### Determination of the pressure required for a target volume per atom in CsBr (CsCl type)

The volume per atom of CsBr (CsCl type) was calculated with Quantum ESPRESSO at the PBE+D3(BJ) level for several values of the pressure, until a value of 36.9 Å³ was reached within 0.3 Å³. The search is limited to the values 0, 1, 2, 3 and 4 GPa, at which calculations can be performed.

The first calculation, performed at 4 GPa, yielded 33.4 Å³. The value obtained so far was too low. Since pressure lowers the volume per atom, the search moved to 3 GPa, which gave 34.5 Å³.

A linear estimate based on the last two results places the target near 0.8 GPa. The closest available setting is 1 GPa, at which 37.5 Å³ was obtained. As the results at 1 GPa and 3 GPa enclose the target, the next calculation was carried out at 2 GPa, which gave 35.8 Å³. Although the target of 36.9 Å³ is bracketed by the results for the neighbouring settings 1 GPa and 2 GPa, both deviate from it by more than the tolerance. The best agreement is found for 1 GPa, with 37.5 Å³. By linear interpolation, the target would be reached at roughly 1.4 GPa.

For reference, the runs discussed above are tabulated below in the order in which they were made.

<table>
<tr><th>pressure (GPa)</th><th>volume per atom (Å³)</th></tr>
<tr><td>4</td><td>33.4</td></tr>
<tr><td>3</td><td>34.5</td></tr>
<tr><td>1</td><td>37.5</td></tr>
<tr><td>2</td><td>35.8</td></tr>
</table>